## Finding the biaxial strain in its plane that gives ZnBi2Te4 (single layer) a target electron affinity

We look for the biaxial strain in its plane that brings the electron affinity of ZnBi2Te4 (single layer) to 4.8 eV, with a tolerance of 0.1 eV. Each run uses PBE in GPAW. For this task, you pick your runs from 0, +1.2, +2.4 and +3.6 % and from nothing else.

You start at 0 % and obtain 4.4 eV.
The first value is too low, and the setting behind it already lies at the edge of the range. The remaining candidates all lie on one side, and +1.2 % comes next. It yields 4.5 eV.
The last step went the right way but not far enough, so the next run goes further, to +2.4 %. It gives 4.6 eV.
That step helps but falls short, so you go on to +3.6 %, which yields 4.8 eV.
That meets the target within the tolerance. The search ends here, after four runs.